Task: among 9 crystals of space group P3m1 that contain selenium, find one whose band gap is 0.27 eV, within 0.03 eV. Candidates are computed one after another. We use PBEsol in VASP 6.6.1. A separate relaxation with PBE gave the crystal structures.

The mean atomic mass is known for all candidates. The table gives it.

| candidate | mean atomic mass (u) |
|---|---|
| Zn3TeSeS | 72.46 |
| ZnPbSeS | 95.90 |
| Hg3SeS2 | 124.14 |
| Mg2Zn3CdSe5S | 65.34 |
| CdHgTeSe | 129.89 |
| BeCdTeSe | 82.00 |
| ZnCdTeSe | 96.09 |
| HgPbSeS | 129.71 |
| CdHgSeS | 106.01 |

We limit the rule to crystals of space group P3m1 that contain selenium. For these, earlier results show that a higher mean atomic mass mostly means a smaller band gap. The next candidate is chosen accordingly. ZnCdTeSe is calculated first. Its band gap is 0.00 eV. This is too low. So a crystal with a lower mean atomic mass comes next. That is BeCdTeSe, with a mean atomic mass of 82.00 u. It gives 0.28 eV. That is the crystal we wanted. The search took two runs.